We look among 12 crystals that contain chlorine for an elastic constant C12 of 8.7 GPa, within 1.0 GPa. The elastic constant C12 is computed for a single candidate at a time, using PET-OMAD-S in UPET.

Past calculations have worked out the mean nearest-neighbour distance for each of these crystals. The table below collects them.

```json
[
  {"candidate": "Cs2AlCuCl6", "structure": "P-3m1", "mean nearest-neighbour distance (Å)": 2.5976},
  {"candidate": "Ba2CuClO2", "structure": "R-3m", "mean nearest-neighbour distance (Å)": 2.2943},
  {"candidate": "Ca6AsPCl6", "structure": "P4/mmm", "mean nearest-neighbour distance (Å)": 2.8134},
  {"candidate": "K2Na3Cl5", "structure": "I4/mmm", "mean nearest-neighbour distance (Å)": 2.8145},
  {"candidate": "LiAgCl2", "structure": "P4/mmm", "mean nearest-neighbour distance (Å)": 2.6634},
  {"candidate": "Na5ICl4", "structure": "P4/mmm", "mean nearest-neighbour distance (Å)": 2.9127},
  {"candidate": "Na3LiCl4", "structure": "P-43m", "mean nearest-neighbour distance (Å)": 2.4949},
  {"candidate": "RbCl", "structure": "CsCl type", "mean nearest-neighbour distance (Å)": 3.3658},
  {"candidate": "YH2Cl", "structure": "P6/mmm", "mean nearest-neighbour distance (Å)": 2.2976},
  {"candidate": "Hg2Ge2N3Cl3", "structure": "R3", "mean nearest-neighbour distance (Å)": 2.1326},
  {"candidate": "Cs2SnPbCl6", "structure": "P4/mmm", "mean nearest-neighbour distance (Å)": 2.9972},
  {"candidate": "CaClF", "structure": "P4/nmm", "mean nearest-neighbour distance (Å)": 2.5314}
]
```

The choice follows a trend seen in earlier results for crystals that contain chlorine. In these crystals, the elastic constant C12 mostly falls as the mean nearest-neighbour distance rises. A larger mean nearest-neighbour distance usually means a lower elastic constant C12. First up is CaClF, with an elastic constant C12 of 34.3 GPa. The result is above the target. We turn to a crystal with a larger mean nearest-neighbour distance: K2Na3Cl5, at 2.8145 Å. Its result is 19.2 GPa. A straight line through the last two results puts the target at a mean nearest-neighbour distance of about 3.0114 Å. Of the crystals left, Cs2SnPbCl6 comes closest, at 2.9972 Å. It gives 27.9 GPa. This goes the wrong way. Cs2SnPbCl6 did not follow the trend, which shows that the mean nearest-neighbour distance alone does not decide. We continue. To bring the value down, we need a larger mean nearest-neighbour distance. RbCl has 3.3658 Å and gives 8.0 GPa. That is close enough to 8.7 GPa. The search among the crystals ends here.